# A target substitution energy among germanium-doped crystals

Which of 12 germanium-doped crystals has a substitution energy of 3.008 eV, within 0.100 eV? We calculate the substitution energy for one candidate at a time with rev-vdW-DF2 in VASP 6.6.1. Known values of the change in volume per atom from earlier calculations are given for all candidates in the table below.

```
candidate   crystal structure                      defect  change in volume (%)
CrSiTe3                   R-3  Ge-doped, cell of 30 atoms                  0.20
ZrSe2               CdI2 type  Ge-doped, cell of 27 atoms                 −1.79
C                    P6_3/mmc  Ge-doped, cell of 36 atoms                  5.42
SbSI                     Pnma  Ge-doped, cell of 24 atoms                 −0.78
HgSe                   P3_221  Ge-doped, cell of 24 atoms                 −0.84
SnBiSbTe4                 R3m  Ge-doped, cell of 28 atoms                 −2.20
HfTe2               CdI2 type  Ge-doped, cell of 27 atoms                 −1.94
MoTe2                P6_3/mmc  Ge-doped, cell of 24 atoms                  2.08
MnPS3                    C2/m  Ge-doped, cell of 30 atoms                  2.03
AlB3N4                     Pm  Ge-doped, cell of 32 atoms                  3.00
AlAgSb2Te5               P3m1  Ge-doped, cell of 36 atoms                  0.48
Sb2S3                    C2/m  Ge-doped, cell of 30 atoms                 −2.13
```

Earlier results for germanium-doped crystals suggest a rule. Those with a larger change in volume per atom mostly show a higher substitution energy, and this steers the choice. First we calculate Ge-doped AlAgSb2Te5: the substitution energy is 0.585 eV. Since the value is below the target, the next choice is Ge-doped AlB3N4, whose change in volume per atom is larger at 3.00 %. The result is 4.086 eV. The last two results, joined by a straight line, point to a change in volume per atom near 2.22 %. Running Ge-doped MoTe2, whose change in volume per atom of 2.08 % is the nearest among those left, gives 3.064 eV. The search ends with this crystal, which meets the target after three runs.